The aim is to find the share of Ga replaced by Al at which the density of Ga2PbO4 (Ama2) reaches 5.95 g/cm³, within 0.05 g/cm³, using SevenNet-l3i5 calculations in SevenNet 0.13.0. For now, the runs are limited to the settings 0, 25, 50, 75 and 100 %.

The search begins at 0 %, which gives 6.17 g/cm³. Starting from an end setting gave a result that is too high. The search therefore proceeds in the one direction left open, to 50 %, where the result is 5.72 g/cm³. Following a linear estimate from the last two results, the target lies near 24 %, so the next run is at 25 %. It gives 5.95 g/cm³. This lies within the tolerance, so the search ends here.